Volume per atom of TiN (rock salt) as a function of biaxial strain in the (111) plane, and where it meets the target

At what biaxial strain in the (111) plane does the volume per atom of TiN (rock salt) come to 9.380 Å³, within 0.010 Å³? The runs below, done with PBEsol in Quantum ESPRESSO 7.5, answer this. Keep in mind that we can run it at 0, +0.8, +1.6 and +2.4 %, and at no other setting.

Starting at +2.4 %, the result was 9.582 Å³. The value so far is too high. Since stretching a crystal usually gives it more volume, the next setting belongs on the side that corrects this, so I tried +1.6 %, which gives 9.484 Å³. Going by a straight line through the last two points, the target should be reached near +0.75 %. The nearest available setting, +0.8 %, gave 9.387 Å³. This result is close enough to 9.380 Å³, so no further runs are needed. The search took three runs in total.

I have collected all of these runs in the table below, kept in the order in which they were made.

```json
[
  {"strain (%)": 2.4, "volume per atom (Å³)": 9.582},
  {"strain (%)": 1.6, "volume per atom (Å³)": 9.484},
  {"strain (%)": 0.8, "volume per atom (Å³)": 9.387}
]
```